At which pressure does the lattice parameter c of WMoTe4 (P-6m2) reach 14.0060 Å, within 0.0500 Å? We answer this with rev-vdW-DF2 calculations in Quantum ESPRESSO. The settings you can choose from are 0, 1, 2 and 4 GPa, and nothing in between can be run.

We start at 4 GPa and get 13.5052 Å. So far the value is too low. Since pressure usually shortens the lattice parameters, the next run uses 1 GPa, which gives 13.8834 Å. Fitting a straight line through the last two runs gives about 0.0 GPa for the target. The next run is therefore at 0 GPa, the nearest available setting, and gives 14.1128 Å. So 0 GPa and 1 GPa bracket the target of 14.0060 Å, yet neither result is close enough. The nearer one is 0 GPa, giving 14.1128 Å. If we draw a straight line between the two results, it reaches the target at roughly 0.5 GPa.

For reference, the following table collects every run from this section in the order they were done.

```
pressure (GPa),c (Å)
4,13.5052
1,13.8834
0,14.1128
```